Biaxial strain in the (001) plane as a means to set the volume per atom of BaS (rock salt)

This section finds the biaxial strain in the (001) plane at which BaS (rock salt) has a volume per atom of 31.2 Å³, within 0.1 Å³. The runs use PBEsol in VASP. Values can be obtained at -2, -1, 0, +1 and +2 %, but not in between.

At 0 %, the first run gives 31.7 Å³. So far the value is too high. It is known that stretching a crystal usually gives it more volume. The search therefore moves to -1 %, which gives 31.2 Å³. With this, the target is reached. Two runs were needed in total.